Of 10 crystals of three elements, which reaches a formation energy of -1.015 eV/atom, within 0.060 eV/atom? Calculations with r2SCAN in VASP 6.6.1 answer this, one candidate at a time. Earlier calculations provide the mean nearest-neighbour distance listed below for each candidate.

| candidate | structure | mean nearest-neighbour distance (Å) |
|---|---|---|
| Zr3TaC4 | Pm-3m | 2.32 |
| KHgS | C2/m | 2.85 |
| TiNF | half-Heusler | 2.12 |
| In2CdS4 | spinel | 2.57 |
| W2TeO9 | P4/mmm | 1.89 |
| Al5InAs6 | C222 | 2.47 |
| CsNaAu2 | P4/mmm | 3.16 |
| Al3Cu4Ag3 | P3m1 | 2.62 |
| K3AsS4 | I-42m | 2.54 |
| PtRhSi | half-Heusler | 2.44 |

Among crystals of three elements, those with a larger mean nearest-neighbour distance have mostly had a higher formation energy in earlier results, and the search uses this. First candidate: K3AsS4. Its formation energy comes out as -0.927 eV/atom. Too high. Next is a crystal with a smaller mean nearest-neighbour distance: Al5InAs6, at 2.47 Å. It gives -0.587 eV/atom. Al5InAs6 gives a result further from the target, contrary to the rule of thumb. So more than mean nearest-neighbour distance matters. Since the value was too high, I went for Zr3TaC4, with a smaller mean nearest-neighbour distance of 2.32 Å. It came out at -1.001 eV/atom. This meets the target within the tolerance, so the search ends here with this crystal.